Adjusting share of Si replaced by Sn to reach a target lattice parameter b in Si5GeN8 (Pm)

The aim is to find the share of Si replaced by Sn at which the lattice parameter b of Si5GeN8 (Pm) reaches 2.949 Å, within 0.020 Å, using PBEsol calculations in the unnamed code. Runs are possible only at the following settings: 0, 20, 60, 80 and 100 %.

Starting at 100 %, the calculation gives 3.371 Å. Starting from an end setting gave a result that is too high. The search therefore proceeds in the one direction left open, to 80 %, where the result is 3.270 Å. The linear estimate through the last two points is about 16 %. At 20 %, the nearest setting available, the result is 3.017 Å. Using a straight line through the two latest results gives about 4 %, and the run at 0 %, the nearest setting, gives 2.938 Å. That is close enough to 2.949 Å, and the search stops after four runs.